# The biaxial strain in the (0001) plane at which GaInP2 (R3m) reaches a target volume per atom

The aim is to find the biaxial strain in the (0001) plane at which the volume per atom of GaInP2 (R3m) reaches 24.4 Å³, to within 0.1 Å³. This is determined from calculations with PBE in CP2K. Results can only be obtained for -0.75, 0, +0.75 and +1.5 %.

The first run, at 0 %, gives 23.9 Å³. At this stage the result is too low. It is known that stretching a crystal usually gives it more volume, so the search moved to +0.75 %, which gave 24.1 Å³. A straight line through the last two runs reaches the target at about +1.87 %. The nearest available setting is +1.5 %, which gives 24.4 Å³. As this is within the tolerance around the target, the search ends.